For Zr2FeBiTe2 (P-4m2), the strain normal to the plane is to be brought to 1.3 %, within 0.3 %, by choice of biaxial strain in the (001) plane. Each run is a calculation with PBEsol in VASP. The set of settings for which results can be obtained is limited to -3, -1.5, +1.5 and +3 %.

At +3 %, the first run yields −2.6 %. The value so far is too low. Since a crystal that is stretched in a plane usually gets thinner across it, the next run uses −1.5 %. It gives 1.4 %.

The tolerance is met, so no further run is needed. By interpolation between the runs, 1.3 % lies at about −1.39 %.